To find, among 15 crystals that contain lanthanum, the one with an elastic constant C33 of 219.36 GPa, within 10.00 GPa, I calculated the candidates one by one using SevenNet-0 in SevenNet. For each candidate, the mean nearest-neighbour distance is known from earlier calculations. Here they are:

```
candidate  structure  mean nearest-neighbour distance (Å)
LaNbGe3     P6_3/mmc                                2.699
LaSc2TiO6      P-3m1                                2.105
La2LuY3O9       P3m1                                2.321
LaFeGe         P-62m                                2.729
La2ZrPbO6        R-3                                2.225
Ca2LaSiP        P4mm                                2.890
LaSmCl6          P-6                                2.909
LaTiSeO2      P4/mmm                                2.299
KLaZr2O6      P4/mmm                                2.251
La2YAlO6         R-3                                2.072
LaTaSi2O8      I-4m2                                1.754
LaMnAs        P4/nmm                                2.734
LaLuPCl          R3m                                2.773
LaYO3           P3m1                                2.344
La2AlInO6        R-3                                2.052
```

Among crystals that contain lanthanum, a larger mean nearest-neighbour distance has mostly gone with a lower elastic constant C33 in earlier results, which helped decide which candidate to try.

The search began with LaSc2TiO6, at 149.05 GPa.

The value fell short, so I went on to LaTaSi2O8, whose mean nearest-neighbour distance of 1.754 Å is smaller. It came out at 388.49 GPa.

From a straight line through the last two results I estimated a mean nearest-neighbour distance of about 2.002 Å, and La2AlInO6, at 2.052 Å, was the closest one still untried. Its result was 246.63 GPa.

A linear estimate from the last two results gives a mean nearest-neighbour distance of roughly 2.109 Å, so I took La2YAlO6, the nearest of those left at 2.072 Å, and got 218.93 GPa.

This is therefore the crystal the search was meant to find, reached after four runs.